At what biaxial strain in the (001) plane does the volume per atom of ScAlO3 (C2/m) reach 10.223 Å³, within 0.020 Å³? Calculations with PET-OMAD-S in UPET answer this question. The settings open to calculation are -2.25, -1.5, -0.75 and 0 %.

Starting at -2.25 %, we obtain 10.019 Å³. The current value is too low. Since stretching a crystal usually gives it more volume, the setting should move accordingly. The next run uses -1.5 %. Its value is 10.123 Å³. A straight line through the last two runs reaches the target at about -0.78 %. The nearest available setting is -0.75 %, and it gives 10.227 Å³. This meets the target of 10.223 Å³ within the tolerance. The search stops after three runs.